### Crystals that contain tin: selection of a candidate by formation energy

The question addressed is which of 14 crystals that contain tin reaches a formation energy of -1.986 eV/atom, within 0.070 eV/atom. The formation energy is obtained candidate by candidate from PBE+U calculations in VASP. For each candidate, the volume per atom is available from earlier calculations. The values are as follows.

```
candidate	volume per atom (Å³)
CoNiSnO4 (Imma)	11.81
Mn3GeSn3O8 (P1)	19.22
Gd12Fe6Sn (Im-3)	25.47
Cr2In6SnO8 (Immm)	17.54
V3Ag2SnO8 (Cc)	12.39
LiEu2Sn7 (P-4m2)	30.19
Gd3Ho2Sn3 (P6_3/mcm)	29.07
EuCo2NiSn2 (P-62m)	18.21
FePtSn2O6 (Cmmm)	12.68
Mn3SnPbO9 (Cc)	13.71
K2Ni2Sn2O7 (P-31m)	14.02
RbFeSn3O8 (Cm)	13.96
Li3Fe2SnO6 (P-1)	10.03
EuTmHg2Sn (P4_2/mnm)	27.66
```

The choice of candidates is guided by earlier results for crystals that contain tin, in which a larger volume per atom mostly accompanies a higher formation energy.

The first calculation, for Mn3GeSn3O8, gives -1.663 eV/atom.

As the result exceeds the target, the next candidate should have a smaller volume per atom. Cr2In6SnO8, at 17.54 Å³, is chosen and yields -1.438 eV/atom.

Contrary to expectation, the result for Cr2In6SnO8 moves away from the target. Since the volume per atom does not account for everything, the search is continued. As the result exceeds the target, the next candidate should have a smaller volume per atom. V3Ag2SnO8, at 12.39 Å³, is chosen and yields -1.848 eV/atom.

A straight line through the last two results puts the target at a volume per atom of about 10.66 Å³. Of the remaining candidates, Li3Fe2SnO6 comes closest, at 10.03 Å³, and gives -1.976 eV/atom.

Accordingly, this is the crystal sought, and the search is concluded.